For Al2Ga3InAs6 (P31m), I searched for the share of As replaced by N that brings the Young's modulus to 124.39 GPa ± 7.00 GPa. All runs used PBEsol in the unnamed code. The available settings are limited to 33.3, 66.7, 83.3 and 100 %, and I have no runs at any other value.

The first run, at 100 %, gave 253.16 GPa. Because the first result was too high at the extreme setting, only one side of the range is left to search. I took 83.3 % next and obtained 206.29 GPa. From a straight line through the last two runs I expected the target near 54 %. The run at 66.7 %, the nearest setting, gave 171.08 GPa. A straight line through the last two runs reaches the target at about 45 %. The nearest available setting is 33.3 %, which gave 122.79 GPa. The result lies within the tolerance of the target, so no further runs are needed.

All of the runs above are summarized in the following table, in chronological order.

| share replaced (%) | Young's modulus (GPa) |
|---|---|
| 100 | 253.16 |
| 83.3 | 206.29 |
| 66.7 | 171.08 |
| 33.3 | 122.79 |